## Finding the strain along [001] under uniaxial stress that gives InBSb2 (P-4m2) a target volume per atom

The aim was a volume per atom of 25.56 Å³ for InBSb2 (P-4m2), to within 0.02 Å³, by adjusting the strain along [001] under uniaxial stress. The calculations used r2SCAN in GPAW 26.7.0. Calculations can only be run at the following settings: -1.5, 0, +1.5 and +3 %.

At 0 %, the calculation gives 25.69 Å³. Because stretching a crystal usually gives it more volume, and the current value is too high, the appropriate next step is -1.5 %. The run there gives 25.55 Å³. This meets the target within the tolerance. The search is complete after two runs. Exactly 25.56 Å³ would be expected at about -1.39 %, by interpolation between the runs.